Adjusting strain along [010] under uniaxial stress to reach a set uniaxial stress for Ga3As2P (Cm)

Task: find the strain along [010] under uniaxial stress at which the uniaxial stress of Ga3As2P (Cm) reaches −1.764 GPa, within 0.200 GPa. Calculations use GFN1-xTB in tblite. The search is confined to -2, -1, +1 and +2 %, since runs are possible at these settings only.

Starting at −1 %, the result is −0.846 GPa. Status: the value is too high. It is known that more stretching needs more tensile stress. Setting −2 % lies on the side this indicates, and its result is −1.814 GPa. That meets the target of −1.764 GPa within the set tolerance, so no further runs are needed. An interpolation between the runs places exactly −1.764 GPa at about −1.95 %.